Which of the crystals with the antifluorite structure has the wanted shear modulus

Candidates are 13 crystals with the antifluorite structure. Want shear modulus at 7.96 GPa, within 1.00 GPa. PET-OMAD-S in UPET, one at a time.

Earlier calculations give the mean nearest-neighbour distance of each candidate. They are listed below.

| candidate | mean nearest-neighbour distance (Å) |
|---|---|
| Li2O | 1.9829 |
| In2Pt | 2.7602 |
| Mg2Sn | 2.9175 |
| K2O | 2.7420 |
| Ca2Pb | 3.2593 |
| Ga2Pt | 2.5631 |
| Mg2Pb | 2.9559 |
| Li2S | 2.4474 |
| K2Se | 3.2962 |
| Na2S | 2.8177 |
| Al2Au | 2.6001 |
| Na2Se | 2.9370 |
| Na2O | 2.3992 |

For crystals with the antifluorite structure, a larger mean nearest-neighbour distance mostly goes with a lower shear modulus. That is from earlier results. We use it to pick the next candidate.

Run 1 is Na2Se. Its shear modulus comes out at 13.86 GPa. The value is too high. With a larger mean nearest-neighbour distance of 3.2593 Å, Ca2Pb is next and gives 13.54 GPa. Over target, so larger mean nearest-neighbour distance next. Candidate K2Se, mean nearest-neighbour distance 3.2962 Å. Result: 7.73 GPa. The crystal we looked for is found. The search ends.